**Screening crystals of space group Fmm2 for a target formation energy**

This search covers 14 crystals of space group Fmm2 and targets a formation energy of 0.570 eV/atom within 0.060 eV/atom. The formation energy is calculated for each candidate in turn, with PBE+D3(BJ) in VASP.

Earlier calculations provide the following volumes per atom for the candidates.

```
candidate     volume per atom (Å³)
AlB6AsN6                    10.764
AlIn3Bi2Sb2                 27.756
AlB4N5                      10.035
AlB7N8                       9.425
AlB7P8                      16.095
AlB4As5                     16.060
ZrHf2TiBr4N4                20.392
AlB4P5                      17.112
InB6As7                     18.985
AlB6PN6                     10.621
BP                          15.849
InB6N7                       9.887
AlB6SbN6                    11.383
Cu2SnP2Cl2                  20.582
```

Among crystals of space group Fmm2, a larger volume per atom has mostly gone with a higher formation energy in earlier results. We use this to pick candidates. The first candidate is AlB7P8, with a formation energy of 0.147 eV/atom. The result is below the target. Next is InB6As7, with a larger volume per atom of 18.985 Å³, giving 0.520 eV/atom. This is the crystal we were after, which completes the search.